Our task is to find the pressure at which Al8Sn3C3 (C2/m) has a density of 4.378 g/cm³, within 0.020 g/cm³. Calculations with PBE, run in SIESTA 5.4.2, will answer it. Only the settings 0, 2.5, 5 and 7.5 GPa are open to calculation, and no values in between can be tried.

We begin at 2.5 GPa and obtain 4.140 g/cm³. So far the value is too low. Physics gives a clear hint here: pressure raises the density. Following that hint, we move to 5 GPa and obtain 4.261 g/cm³. Drawing a straight line through the last two results, we expect the target at roughly 7.4 GPa. We run at 7.5 GPa, the closest available setting, and obtain 4.372 g/cm³. This meets the tolerance, and no further runs are needed.

Here are all the runs from this section, arranged in the order in which they were performed.

\begin{tabular}{lr}
\hline
pressure (GPa) & density (g/cm³) \\
\hline
2.5 & 4.140 \\
5 & 4.261 \\
7.5 & 4.372 \\
\hline
\end{tabular}